For ZnSe (zinc blende), the question was at which strain along [001] under uniaxial stress its phonon-limited hole mobility at 300 K along the stress would equal 129.0 cm²/(V s), to within 3.0 cm²/(V s). Runs with PBEsol in Quantum ESPRESSO 7.5 were made to answer it. For the mobility, the bands were fitted to HSE06 in VASP, and the electron–phonon couplings come from a GGA in Quantum ESPRESSO. Runs could be performed only at -2.4, -1.6, -0.8 and 0 %.

Starting at 0 %, the first result was 77.4 cm²/(V s). Since the first run was at the limit of the range and gave too low a value, every remaining candidate lay on one side of it. The following run used -1.6 % and returned 107.8 cm²/(V s). Drawing a straight line through the last two results placed the target near -2.72 %. The closest setting available was -2.4 %, and it gave 129.0 cm²/(V s). At -2.4 % the result, 129.0 cm²/(V s), met the target, so no further runs were needed beyond these three runs.